Among 10 crystals that contain cobalt, we look for one with a maximum atomic spin moment of 1.48 μB, within 0.08 μB, calculating each candidate separately with PBEsol in FLEUR. For each candidate, the density of states near the Fermi level is already available from earlier calculations.

| candidate | structure | DOS within 0.2 eV of the Fermi level (states/eV per atom) |
|---|---|---|
| Co3Pd2RuSi3 | Amm2 | 0.88 |
| ScCo5 | P6/mmm | 1.48 |
| CoPd | P4/mmm | 1.21 |
| Co2Pt2GePb | P-6m2 | 0.91 |
| HfCoNiSi2 | I-4m2 | 0.69 |
| FeCo4Ni | P3m1 | 0.92 |
| HfCo3 | Cu3Au type | 1.23 |
| Co3Ni3Cu2 | P-4m2 | 1.32 |
| CdCoIrSi | P4mm | 0.52 |
| AlFeCoNi | P4mm | 0.89 |

The choice here is guided by earlier results for crystals that contain cobalt: a higher density of states near the Fermi level mostly comes with a larger maximum atomic spin moment. For CoPd, the first candidate, the calculated maximum atomic spin moment is 1.90 μB. To bring the value down, the search moves to a lower density of states near the Fermi level. With 0.92 states/eV per atom, FeCo4Ni is chosen, and it gives 2.30 μB. The result for FeCo4Ni moved away from the target, against the rule of thumb, so the density of states near the Fermi level does not account for everything. The search goes on. To bring the value down, the search moves to a lower density of states near the Fermi level. With 0.69 states/eV per atom, HfCoNiSi2 is chosen, and it gives 0.29 μB. A linear estimate from the last two results places the target near a density of states near the Fermi level of 0.83 states/eV per atom. The closest remaining candidate is Co3Pd2RuSi3 (0.88 states/eV per atom), which yields 0.83 μB. The result lies below the target. The next candidate therefore has a higher density of states near the Fermi level: Co2Pt2GePb, at 0.91 states/eV per atom, which gives 1.47 μB. This crystal meets the target within the tolerance, which ends the search after five runs.